Which strain along [100] under uniaxial stress gives AlGaO3 (P2_1) the wanted volume per atom

Goal: a volume per atom of 14.00 Å³ for AlGaO3 (P2_1), within 0.01 Å³, by choice of strain along [100] under uniaxial stress. The runs are done with PBEsol in VASP 6.6.1. The choice of settings is limited to -0.75, 0, +0.75 and +1.5 %.

Starting at 0 % gives 13.88 Å³. The value so far is too low. Since stretching a crystal usually gives it more volume, the next run uses +0.75 %. It gives 13.94 Å³. Fitting a straight line to the last two results puts the target near +1.50 %. The run at +1.5 %, the nearest setting, gives 14.00 Å³. The value is close enough to the target, so the search ends after three runs.